Solution sheet: biaxial strain in the (001) plane and the density of GePb4C3 (P-4m2)

We look for the biaxial strain in the (001) plane that brings the density of GePb4C3 (P-4m2) to 8.77 g/cm³. A deviation of 0.02 g/cm³ is allowed. The method is r2SCAN, in VASP. Runs are possible only at -2, -1, 0, +1 and +2 %.

At 0 %, the first run gives 8.92 g/cm³.

The current value is too high. Physics tells us that stretching a crystal usually lowers its density. This points to +2 %, which gives 8.78 g/cm³.

The result is close enough to 8.77 g/cm³. The search ends after two runs.